Ca2GeO4 (I4/mmm) and pressure: a step-by-step search for a wanted mean nearest-neighbour distance

The task is to find the pressure at which Ca2GeO4 (I4/mmm) has a mean nearest-neighbour distance of 1.960 Å, give or take 0.003 Å. We use PBEsol in Quantum ESPRESSO 7.5 and try one setting after another. Only 0, 5, 10 and 15 GPa are available as settings for the runs, and any answer must be chosen from among them.

Our first calculation, at 15 GPa, yields 1.929 Å. Because the current value is too low, we need to push it the other way. Here a basic physical fact helps: pressure usually brings the atoms closer together. Following it, we choose 5 GPa and obtain 1.960 Å. This is close enough to 1.960 Å to count as a match, so no further runs are needed. In total we made two runs.